Matching a wanted maximum zone-centre phonon frequency without LO shift within crystals that contain scandium: a computational search

Which of 14 crystals that contain scandium has a maximum zone-centre phonon frequency without LO shift of 198.2 cm⁻¹, within 20.0 cm⁻¹? We calculate the maximum zone-centre phonon frequency without LO shift one candidate at a time with SevenNet-l3i5 in SevenNet 0.13.0.

For each candidate, the mean nearest-neighbour distance is already known from earlier calculations:

```
candidate      structure  mean nearest-neighbour distance (Å)
ScFe2        cubic Laves                                 2.61
ScNbO4              P2_1                                 2.03
Sc3Zr2N3O4          Immm                                 2.07
Sc3InO6               Cm                                 2.06
ScRu           CsCl type                                 2.78
YScAl2O6             R32                                 1.95
ScCdGe            P6_3mc                                 2.77
LuScAl2O6          P-6m2                                 2.05
Sc2FeRuO6           C2/m                                 1.97
Sc5In2N7            C2/m                                 2.26
MgScGa3CdO8          R3m                                 2.04
Y4MgScFe2           R-3m                                 3.08
ScAuO2              R-3m                                 2.09
Sc6AlN7             C2/m                                 2.18
```

In earlier results for crystals that contain scandium, candidates with a larger mean nearest-neighbour distance were mostly those with a lower maximum zone-centre phonon frequency without LO shift. This informs which one we try next.

The first candidate is Sc3InO6, with a maximum zone-centre phonon frequency without LO shift of 636.6 cm⁻¹. The result is above the target. Next is ScRu, with a larger mean nearest-neighbour distance of 2.78 Å, giving 174.4 cm⁻¹. By a linear estimate the target lies at a mean nearest-neighbour distance of about 2.74 Å. ScCdGe (2.77 Å) is the nearest candidate left and gives 187.7 cm⁻¹. The search ends here, since this crystal is the one that matches 198.2 cm⁻¹.